Finding the share of S replaced by Te that gives CaS (rock salt) a desired Young's modulus

At which share of S replaced by Te does the Young's modulus of CaS (rock salt) come to 69 GPa, within a tolerance of 2 GPa? To answer this, a series of PBEsol calculations was run in VASP 6.6.1. Calculations are available only at 0, 25, 50, 75 and 100 %, so the answer can be given only in terms of these settings.

The search begins at 100 %, where the calculation yields 63 GPa.
With the first run at one end of the range producing a value that was too low, only settings lying on one side were left to examine. Of these, 75 % came next, and the result was 69 GPa.
This lies within the tolerance of the target, and the search therefore ends here.